Picking a candidate from crystals of space group Cm by effective hole mass

We are looking among 8 crystals of space group Cm for one with an effective hole mass of 3.33 mₑ, give or take 0.05 mₑ. Candidates are calculated one by one with PBEsol+D3 in SIESTA 5.4.2. Structural relaxation was done separately and earlier, with PBE.

Earlier calculations give the following band gap for each candidate.

| candidate | band gap (eV) |
|---|---|
| Al2B4P5N | 0.90 |
| Al5InAs5P | 1.43 |
| SiGeSN2 | 2.80 |
| Al2Ga2P3N | 0.92 |
| Al6As5P | 1.40 |
| Al3Ga2Sb5 | 0.58 |
| Na2Bi2TeS3 | 1.10 |
| AlGa3O6 | 2.28 |

For crystals of space group Cm, earlier results point to a trend: the band gap and the effective hole mass mostly rise together. So a larger band gap suggests a larger effective hole mass, and we pick accordingly. The first candidate is Al3Ga2Sb5, and its effective hole mass comes out at 0.09 mₑ. Since the value is too low, we try AlGa3O6, which has a larger band gap of 2.28 eV. Result: 3.32 mₑ. This crystal fits the requirement, which wraps up the search after two runs.